The question is which of 10 crystals that contain arsenic reaches a volume per atom of 21.457 Å³, within 0.400 Å³. I compute the candidates one by one with PET-OMat-S+D3(BJ) in UPET 0.3.1.

Below, the candidates are listed with their known mean atomic mass.

```
candidate	mean atomic mass (u)
In2AsP (I-42d)	83.9
CaMgAsI (Pmm2)	66.6
Ga2AsP (Cm)	61.3
AlGaInAs3 (Pm)	72.7
GaIn4Sb3As2 (Cm)	104.4
GaSb2AsP2 (Cm)	75.0
GaAsP2 (Cm)	51.6
Cs4MnAs2Cl12 (R-3m)	61.1
Ga4SbAs3 (Pm)	78.2
AlGa3As2P2 (Amm2)	56.0
```

For crystals that contain arsenic, a higher mean atomic mass has mostly gone with a larger volume per atom in earlier results, and this guided my choice. The first candidate is Cs4MnAs2Cl12, with a volume per atom of 29.362 Å³. The result is too high. I move to a lower mean atomic mass and try GaAsP2 (51.6 u), which gives 18.967 Å³. The last two results, joined by a straight line, suggest a mean atomic mass of about 53.9 u. I take AlGa3As2P2 (56.0 u) as the nearest candidate left and get 21.488 Å³. With this result, the search is complete. This is the crystal I was after.